A target elastic constant C11 among crystals with the wurtzite structure

The question is which of 8 crystals with the wurtzite structure has an elastic constant C11 of 70.1 GPa, within 2.0 GPa. The elastic constant C11 is calculated one candidate at a time with PBE+D3 in GPAW. For each candidate, the mean nearest-neighbour distance is already available from earlier calculations. These values are collected in the following table.

| candidate | mean nearest-neighbour distance (Å) |
|---|---|
| GaAs | 2.478 |
| ZnS | 2.330 |
| AlAs | 2.467 |
| GaSb | 2.667 |
| CdSe | 2.640 |
| ZnTe | 2.638 |
| InSb | 2.835 |
| AlSb | 2.674 |

Earlier results for crystals with the wurtzite structure show that those with a larger mean nearest-neighbour distance mostly have a lower elastic constant C11. This trend guides the choice of candidates.

Candidate one is AlSb. Its calculated elastic constant C11 is 96.0 GPa. This is too high. A crystal with a larger mean nearest-neighbour distance is next: InSb, with 2.835 Å. It gives 71.2 GPa. The tolerance is met by this crystal. The search took two runs in total.